## Setting the band gap of BaSnO3 (cubic perovskite) through the biaxial strain in the (110) plane

The target is a band gap of 1.066 eV for BaSnO3 (cubic perovskite), with a tolerance of 0.040 eV. The biaxial strain in the (110) plane is varied between runs, each calculated with PBEsol in VASP. At settings other than -2.4, -1.2, 0, +1.2 and +2.4 %, no runs could be done.

The first run, at 0 %, gives 0.695 eV. As the value is too low and its dependence on the setting is not yet known, a second calculation is performed at +1.2 %. It yields 0.477 eV. A straight line fitted through the two latest points meets the target near -2.0 %. The closest setting available, -2.4 %, yields 1.048 eV. The deviation from the target is now within the tolerance, and the search is concluded.

The runs described above are listed below in the order in which they were carried out.

```
strain (%),band gap (eV)
0,0.695
1.2,0.477
-2.4,1.048
```